# Tuning the mean nearest-neighbour distance of InCuTe2 (I-42d) by biaxial strain in the (100) plane

This section determines the biaxial strain in the (100) plane at which the mean nearest-neighbour distance of InCuTe2 (I-42d) reaches 2.6251 Å, within 0.0008 Å. The answer is obtained from PBEsol calculations in VASP. The available runs are restricted to the settings -0.75, 0, +0.75 and +1.5 %.

Starting at 0 %, the calculation returns 2.6201 Å. It is known that stretching a crystal usually moves its atoms apart. With the present value too low, the appropriate next setting is +1.5 %, and it gives 2.6308 Å. The last two results, joined by a straight line, reach the target at roughly +0.70 %. At +0.75 %, the nearest available setting, the result is 2.6253 Å. This meets the target within the tolerance, and the search is concluded.

The following table summarises every run in the order in which it was carried out.

<table>
<tr><th>strain (%)</th><th>mean nearest-neighbour distance (Å)</th></tr>
<tr><td>0</td><td>2.6201</td></tr>
<tr><td>1.5</td><td>2.6308</td></tr>
<tr><td>0.75</td><td>2.6253</td></tr>
</table>